I searched for the biaxial strain in the (001) plane at which the volume per atom of GeO2 (rutile) is 9.87 Å³, give or take 0.02 Å³, using PBE in VASP. Runs are possible at -1.6, -0.8, 0, +0.8 and +1.6 % and at no setting in between.

First I tried −1.6 % and got 9.54 Å³. With the current value too low, and given that stretching a crystal usually gives it more volume, the sensible next step was −0.8 %. It produced 9.65 Å³. The last two runs, joined by a straight line, point to roughly +0.80 %. I used +0.8 %, the closest available, and it gave 9.86 Å³. Since that falls inside the tolerance, no further runs were needed. In total it took three runs.